Selecting from films with (11-20) faces a crystal of given electron affinity

There are 15 films with (11-20) faces to choose from, and the aim is an electron affinity of 4.02 eV, within 0.10 eV. Each candidate's electron affinity is computed separately at the MS2 level in GPAW. All structures had been relaxed beforehand at the PBEsol level.

From earlier work, the band gap is available for each of the candidates, and is collected in the following table.

```
candidate,crystal structure,film,band gap (eV)
Si3Ge(11-20),R3m,"3.9 Å, H-capped",2.627
LiBr(11-20),–,"8 Å, Br at the surface",5.823
In3SbAs2(11-20),P3m1,6.6 Å,0.333
K4ZnAsP(11-20),R3m,11.3 Å,0.813
CdZnS2(11-20),P3m1,7.9 Å,2.535
TlBiTe2(11-20),R-3m,9.0 Å,0.633
Al2GaP3(11-20),P3m1,5.8 Å,0.649
GaP(11-20),wurtzite,7.7 Å,2.012
Cd2TeSe(11-20),R3m,11.1 Å,1.452
Li2IBr(11-20),–,"8 Å, I at the surface",5.308
SiC(11-20),wurtzite,"9.2 Å, H-capped",3.194
SiGe(11-20),R-3m,"7.9 Å, H-capped",1.578
InCuSeS(11-20),P3m1,6.0 Å,0.676
GaAlP2(11-20),R3m,11.6 Å,1.461
Li2BrF(11-20),–,"8 Å, F at the surface",5.459
```

Which candidate to try is decided with reference to films with (11-20) faces, for which earlier work shows that a larger band gap is mostly accompanied by a smaller electron affinity. The calculation for InCuSeS(11-20), the first candidate, yields 4.39 eV. This is too high, so a crystal with a larger band gap is taken next: Cd2TeSe(11-20), whose band gap is 1.452 eV. It gives 4.08 eV. The target of 4.02 eV is matched to within the tolerance, and the search among the crystals stops here.